# The bulk modulus of crystals that contain hafnium and the search for a set value

Among 10 crystals that contain hafnium, we look for a bulk modulus of 193.6 GPa. A deviation of up to 3.0 GPa is accepted. Candidates are calculated one by one with MACE-MPA-0+D3(BJ), using MACE. Each candidate's volume per atom has been calculated before. The values are listed below.

| candidate | structure | volume per atom (Å³) |
|---|---|---|
| Hf4As2BrClO4 | P1 | 15.9 |
| ZrHf5N6O3 | Cm | 11.8 |
| Hf2GeN2O3 | Cmc2_1 | 13.2 |
| ZrHf2TiBr4N4 | Fmm2 | 20.2 |
| Sr3HfSnO7 | I4mm | 14.5 |
| CaHfAl2O6 | P4/mmm | 9.8 |
| Ba2Sr2ZrHf3O12 | P-1 | 14.3 |
| Zr3HfO8 | Cm | 15.0 |
| BaHf2PbO6 | Pmm2 | 14.5 |
| Sc4ZrHfO10 | Amm2 | 13.6 |

Earlier results for crystals that contain hafnium show that a larger volume per atom mostly goes with a lower bulk modulus. This guides the choice. The first candidate is Hf2GeN2O3. Its bulk modulus comes out at 137.0 GPa. Since the result is too low, we choose a crystal with a smaller volume per atom. This is CaHfAl2O6, at 9.8 Å³. Its result is 200.0 GPa. Too high. We move to a larger volume per atom and pick ZrHf5N6O3, whose volume per atom is 11.8 Å³. This gives 192.0 GPa. This is the crystal we wanted. It took three runs.